### Finding the strain along [110] under uniaxial stress that gives LaIn3 (Cu3Au type) a chosen mean nearest-neighbour distance

Which strain along [110] under uniaxial stress gives LaIn3 (Cu3Au type) a mean nearest-neighbour distance of 3.3084 Å, to within 0.0010 Å? PBEsol runs in VASP settle this. Only the settings 0, +1.5, +3 and +4.5 % are available for runs.

A first run at 0 % yields 3.3273 Å. The value from the first run, taken at an end of the range, is too high. This leaves the settings on one side only, and +3 % comes next, giving 3.3089 Å. This lies within the tolerance of the target, so no further run is needed. Total: two runs.